I want to find, among 13 crystals of space group I4/mmm, one with a Fermi velocity of 2.642 ×10⁵ m/s, within 0.400 ×10⁵ m/s. I compute the candidates one after another with PBE in VASP. For each candidate the volume per atom is available from earlier calculations and is listed here.

```
candidate,volume per atom (Å³)
Hf2Pd,19.51
TaAs2,16.96
AlTl2,27.15
ZnN2,21.82
TaNbAl2,16.82
Co2NiAg,12.62
Ni2Mo,12.47
InAg3,18.99
Au,17.93
YB2,15.57
Mn3Ga,12.63
Cu2Rh,12.81
Ag2Pt,16.86
```

Among crystals of space group I4/mmm, a larger volume per atom has mostly gone with a higher Fermi velocity in earlier results. I let this guide my choice. I start with ZnN2. Its Fermi velocity comes out as 5.737 ×10⁵ m/s. The last value is too high. I continue with Au, whose volume per atom of 17.93 Å³ is smaller, and get 13.328 ×10⁵ m/s. The result for Au moved away from the target, against the rule of thumb. The volume per atom is clearly not all that counts. I continue the search. With the result above the target, I go to a smaller volume per atom and calculate Ni2Mo (12.47 Å³). It gives 1.812 ×10⁵ m/s. Drawing a straight line through the last two results gives a volume per atom of about 12.86 Å³ for the target. Of those left, Cu2Rh is closest, at 12.81 Å³. The result is 3.213 ×10⁵ m/s. With the result above the target, I go to a smaller volume per atom and calculate Co2NiAg (12.62 Å³). It gives 2.528 ×10⁵ m/s. This is the crystal sought. The search is complete.